### Band gap of WMoS4 (single layer) as a function of strain along a shortest lattice vector under uniaxial stress

Calculations with GFN1-xTB in tblite 0.8.0 are used to find the strain along a shortest lattice vector under uniaxial stress at which the band gap of WMoS4 (single layer) comes to 1.624 eV, allowing a deviation of 0.010 eV. It should be understood that results can be obtained solely at -1.5, -0.75, 0, +0.75 and +1.5 %.

Starting at 0 %, one obtains 1.692 eV.

As the result is too high and its dependence on the setting is not yet known, a second run is carried out at -1.5 %. The value obtained is 1.821 eV.

A straight line through the last two runs reaches the target at about +0.79 %. The nearest available setting is +0.75 %, which gives 1.629 eV.

This result agrees with the target of 1.624 eV within the tolerance, and the search ends after three runs.

The table below records each run in the sequence in which it was performed.

| strain (%) | band gap (eV) |
|---|---|
| 0 | 1.692 |
| -1.5 | 1.821 |
| 0.75 | 1.629 |